Calculations with PBE in VASP determine at which biaxial strain in the (001) plane the mean nearest-neighbour distance of GdGa3O6 (Cm) reaches 1.931 Å within 0.001 Å. Computations were restricted to 0, +1.2, +2.4 and +3.6 %.

A first run at 0 % gives 1.924 Å.

The current value is too low, and stretching a crystal usually moves its atoms apart. Accordingly, +2.4 % is tried next and yields 1.933 Å.

The target lies between the results at 0 % and +2.4 %, so the next run is at +1.2 %, between them. It gives 1.928 Å.

The target of 1.931 Å falls between the results for +1.2 % and +2.4 %, two adjacent settings, and no available setting reaches it within tolerance. The closest run is +2.4 %, giving 1.933 Å. Straight-line interpolation puts the target at roughly +1.9 %.